Here, PBE calculations in SIESTA 5.4.2 locate the thickness of a film with (110) faces that gives BaTe (rock salt) a band gap of 1.763 eV to within 0.040 eV. The calculations use crystal structures relaxed beforehand with another method, PBEsol. Runs are possible at 4.9, 9.8, 14.7 and 19.7 Å only.

The initial setting is 19.7 Å, and the result is 1.682 eV.

The opening run takes the outermost setting and falls short of the target. No setting lies further out, so the next candidate is 9.8 Å. It gives 2.063 eV.

The runs at 9.8 Å and 19.7 Å enclose the target. A run at 14.7 Å, between them, gives 1.785 eV.

This meets the target of 1.763 eV within the tolerance, so no further run follows.